**Searching crystals that contain zinc for a given band gap**

The task is to find, among 11 crystals that contain zinc, one whose band gap is 1.54 eV within 0.10 eV. The band gap comes from vdW-DF-cx calculations in SIESTA 5.4.2, run for one candidate at a time. The table lists the mean nearest-neighbour distance for each candidate, as obtained in earlier calculations.

| candidate | mean nearest-neighbour distance (Å) |
|---|---|
| ZnSnTe2 (P4mm) | 2.864 |
| ZnCu3O4 (Pmm2) | 1.983 |
| MgZn3Se4 (P3m1) | 2.493 |
| ZnSiO3 (Amm2) | 1.719 |
| ZrZn4Si2GeN8 (P1) | 1.865 |
| Nb3Zn (Pmm2) | 2.660 |
| ZnSnO3 (Amm2) | 1.994 |
| ZnGeO3 (Amm2) | 1.825 |
| Mg3Zn2CdS6 (Pm) | 2.414 |
| CaZn2Cu3 (Cmmm) | 2.588 |
| Zn6Mo (Fm-3m) | 2.672 |

For crystals that contain zinc, earlier results link a larger mean nearest-neighbour distance to a smaller band gap in most cases. This is used to pick the next candidate.

For ZnSnTe2, the first candidate, the result is 0.00 eV. Too low. The next candidate is MgZn3Se4, whose mean nearest-neighbour distance is smaller at 2.493 Å, and it gives 1.51 eV. This is close enough to 1.54 eV, and the search ends here after two runs.